Search over biaxial strain in the (100) plane for a specified mean nearest-neighbour distance of Ru5Si2Ge (P2/m)

The aim is to establish, by MACE-MPA-0 calculations in MACE 0.3.16, the biaxial strain in the (100) plane at which the mean nearest-neighbour distance of Ru5Si2Ge (P2/m) equals 2.439 Å to within 0.002 Å. Calculations can only be run at the following settings: -3, -2, -1 and 0 %.

Starting at 0 %, the value obtained is 2.450 Å. The result stands too high, and stretching a crystal usually moves its atoms apart. On that basis -2 % is chosen next and gives 2.423 Å. A straight line through the last two runs suggests -0.8 %. The nearest setting that can be used is -1 %, giving 2.438 Å. That is close enough to the target, and the search stops at this point.

The following table summarises every run, in the sequence in which each was made.

| strain (%) | mean nearest-neighbour distance (Å) |
|---|---|
| 0 | 2.450 |
| -2 | 2.423 |
| -1 | 2.438 |